The question here is which pressure gives Ir (fcc) a Fermi velocity of 7.965 ×10⁵ m/s, within 0.006 ×10⁵ m/s. We calculate the Fermi velocity with revTPSS, using VASP. We can only run the calculations at 0, 1.5, 3 and 4.5 GPa.

At 0 GPa, our first run yields 7.882 ×10⁵ m/s. I start at one end of the range, and the result falls short. This leaves settings on one side only. With 3 GPa, the value becomes 7.966 ×10⁵ m/s. Since the value is within the tolerance, the search ends.